**Which of the crystals of space group C2/m that contain oxygen had the wanted bulk modulus**

Among 8 crystals of space group C2/m that contain oxygen, one was sought with a bulk modulus of 195.79 GPa, within 6.00 GPa. The r2SCAN calculations, run in VASP, took one candidate at a time.

The formation energy of the candidates had been calculated before, and the values appear in the table below.

| candidate | formation energy (eV/atom) |
|---|---|
| MgVO2 | -2.64 |
| Sr6Si2SO | -1.29 |
| MgTa2O6 | -3.08 |
| Al2O3 | -3.35 |
| Ca6Si2SO | -1.36 |
| Y2Si2O7 | -3.56 |
| NbCuO3 | -2.19 |
| SiO2 | -2.86 |

Among crystals of space group C2/m that contain oxygen, a higher formation energy had mostly gone together with a lower bulk modulus in earlier results. The search made use of this.

1. Sr6Si2SO was calculated first. Its bulk modulus came to 40.85 GPa.
2. Since the value was below the target, SiO2 was tried next, with a lower formation energy of -2.86 eV/atom. The result was 256.58 GPa.
3. Joining the last two results with a straight line suggested a formation energy near -2.42 eV/atom. MgVO2, at -2.64 eV/atom, was the nearest remaining choice and gave 182.12 GPa.

That was where the search stopped. Both the earlier results and the guiding rule pointed to a formation energy between -2.86 eV/atom and -2.64 eV/atom, but none of the remaining candidates sat in that window. MgVO2 had come closest, at 182.12 GPa.